### Searching crystals that contain arsenic for a given mean nearest-neighbour distance

We look among 11 crystals that contain arsenic for one whose mean nearest-neighbour distance equals 2.091 Å to within 0.020 Å. Each candidate in turn receives a PBEsol calculation in VASP.

For every candidate the mean atomic mass is already known. The table gives it.

| candidate | mean atomic mass (u) |
|---|---|
| ScAg2AsS4 (P2/m) | 58.0 |
| ZnSn5BiAsP2 (Amm2) | 100.5 |
| NbAs (I4_1md) | 83.9 |
| GaSbAs2 (R3m) | 85.3 |
| Mn2AgAuAs2 (P-4m2) | 94.1 |
| Cs2AuAsF6 (Fm-3m) | 65.2 |
| AgAsSeS (R3m) | 73.5 |
| Co4AsC2Cl (P-6m2) | 46.3 |
| Li3AsO4 (Pmn2_1) | 20.0 |
| GaAl3As4 (R3m) | 56.3 |
| Na2Zn2SbAs (P4mm) | 62.2 |

The choice of candidates draws on earlier results for crystals that contain arsenic: within this group, a larger mean nearest-neighbour distance mostly accompanies a higher mean atomic mass.

We begin with ZnSn5BiAsP2, which gives 2.612 Å.

This result is too high, so we turn to a crystal with a lower mean atomic mass: ScAg2AsS4, whose mean atomic mass is 58.0 u. It gives 2.599 Å.

We are above the target and move to Li3AsO4, whose mean atomic mass of 20.0 u is lower. This gives 1.803 Å.

This result is too low, so we turn to a crystal with a higher mean atomic mass: Co4AsC2Cl, whose mean atomic mass is 46.3 u. It gives 2.078 Å.

Here the result agrees with the target of 2.091 Å, which identifies this crystal as the one sought.